# Finding the biaxial strain in the (001) plane at which Ga2SbP (P-4m2) reaches a target volume per atom

Which biaxial strain in the (001) plane gives Ga2SbP (P-4m2) a volume per atom of 24.247 Å³? We accept results within 0.030 Å³. The calculations use UPET 0.3.1 with PET-OMAD-S. Only a fixed set of settings can be used. These are 0, +1, +2 and +3 %.

Our first calculation is at +2 %. It yields 24.485 Å³.

With the value too high, and knowing that stretching a crystal usually gives it more volume, we choose +1 %. This run gives 24.268 Å³. That is within the tolerance, so the search stops here.